Calculations with r2SCAN in VASP 6.6.1 were run for ZrTiSn2S8 (single layer) to find the biaxial strain in its plane giving an electron affinity of 5.80 eV, within 0.01 eV. The crystal structures had been relaxed beforehand with PBEsol. Calculations were possible only at 0, +0.75, +1.5 and +3 %, so the search was restricted to these settings.

We started at +3 %, which gave 5.88 eV. The opening run sat at one end of the range of settings, and its result was too high. That left settings on one side only, and the run at +1.5 % that followed gave 5.83 eV. Drawing a straight line through the last two results gave about +0.60 % for the target. The run at +0.75 %, the nearest possible setting, gave 5.79 eV. With this result inside the tolerance, the search was complete after three runs.